Using the biaxial strain in the (001) plane to bring the mean nearest-neighbour distance of MnNi2SnS6 (Cm) to a wanted value

Using VASP and rev-vdW-DF2, we search for the biaxial strain in the (001) plane at which MnNi2SnS6 (Cm) reaches a mean nearest-neighbour distance of 2.211 Å within 0.002 Å. Calculations are available only at the following settings: -1.5, 0, +1.5 and +3 %.

Starting at -1.5 %, the calculation yields 2.201 Å. Physics tells us that stretching a crystal usually moves its atoms apart. With the current value too low, the search moves to +1.5 %, which gives 2.223 Å. The linear estimate from the last two runs is about -0.1 %. Taking the nearest setting, 0 %, we find 2.211 Å. With this result inside the tolerance, the search ends after three runs.